Search among crystals of space group I4/mcm for a target density

Using PET-OMat-S in UPET, calculate the density of 13 crystals of space group I4/mcm one by one until one comes to 2.28 g/cm³ within 0.40 g/cm³. Each candidate's mean atomic mass, known beforehand, is listed below.

\begin{tabular}{lr}
\hline
candidate & mean atomic mass (u) \\
\hline
KPb2Br5 & 107 \\
AgSi2 & 55 \\
Mo2Si & 73 \\
Ta2Ni & 140 \\
CuAgI2 & 106 \\
FeSi2 & 37 \\
Ca5Si3 & 36 \\
SrHfO3 & 63 \\
KGe2Br5 & 73 \\
W2B & 126 \\
KSn2Br5 & 85 \\
Ta5Si3 & 124 \\
Hf2Ni & 139 \\
\hline
\end{tabular}

For crystals of space group I4/mcm, a higher mean atomic mass has mostly gone with a higher density in earlier results. This guides the choice here. Started with AgSi2. Its density comes out at 5.20 g/cm³. The value is too high, so the next pick has a lower mean atomic mass. Ca5Si3, with 36 u, gives 2.19 g/cm³. This crystal meets the target of 2.28 g/cm³. Search ended after two runs.